**Tuning the mean nearest-neighbour distance of ScHf2TaO8 (I-4) by biaxial strain in the (001) plane**

We ask at which biaxial strain in the (001) plane the mean nearest-neighbour distance of ScHf2TaO8 (I-4) reaches 2.017 Å, within 0.001 Å. PET-OMat-S calculations in UPET answer this. Calculations are available only at 0, +1, +2 and +3 %.

We start at 0 %. This gives 2.008 Å.

The current result is too low. It is known that stretching a crystal usually moves its atoms apart. The search therefore moves to +1 %, which gives 2.017 Å. The tolerance is met, and the search ends here.